**AlP (zinc blende): lattice parameter a against share of Al replaced by Te**

Which share of Al replaced by Te brings the lattice parameter a of AlP (zinc blende) to 5.5111 Å, within 0.0040 Å? MACE-MPA-0 calculations in MACE give the answer. Runs are possible only at 0, 3.7, 6.25 and 12.5 %.

The search starts at 12.5 %, which gives 5.5661 Å. Because the first run already sits at the end of the available range and its result is too high, the search continues on the one remaining side with 3.7 %, which yields 5.5124 Å. That is close enough to the target of 5.5111 Å, and the search stops after two runs.